# Adjusting the biaxial strain in the (11-20) plane to obtain a chosen mean nearest-neighbour distance for Al4GaInN6 (P3m1)

The question addressed by these PBEsol calculations in VASP 6.6.1 is at which biaxial strain in the (11-20) plane the mean nearest-neighbour distance of Al4GaInN6 (P3m1) equals 1.919 Å, within a tolerance of 0.002 Å. Only the settings 0, +0.8, +1.6 and +2.4 % were available for the runs.

At +0.8 %, the first calculation gives a value of 1.922 Å. At this point the result is too high. It is known that stretching a crystal usually moves its atoms apart. This points the search toward 0 %, where the value is 1.914 Å. Both neighbouring settings, 0 % and +0.8 %, miss the tolerance, although the target of 1.919 Å lies between their results. The search therefore reports +0.8 % as the closest, with 1.922 Å. Interpolating linearly between the two results gives an estimate of about +0.50 %.